Problem: at which biaxial strain in the (001) plane does the volume per atom of Zr2Ag (I4/mmm) reach 20.714 Å³, within 0.020 Å³? Calculations with AM05 in VASP 6.6.1 answer this. The calculations are restricted to the settings -0.75, 0, +0.75 and +1.5 %.

Starting at 0 % gives 20.582 Å³. With the value too low, the next setting is chosen on the side indicated by physics: stretching a crystal usually gives it more volume. This gives +0.75 %, with the result 20.665 Å³. From the last two runs, a straight line puts the target near +1.19 %. Taking the closest setting, +1.5 %, gives 20.752 Å³. The search ends without a match. The neighbouring settings +0.75 % and +1.5 % give results on either side of 20.714 Å³, and both lie outside the tolerance. The nearer of the two is +1.5 % (20.752 Å³). Linear interpolation places the target at about +1.17 %.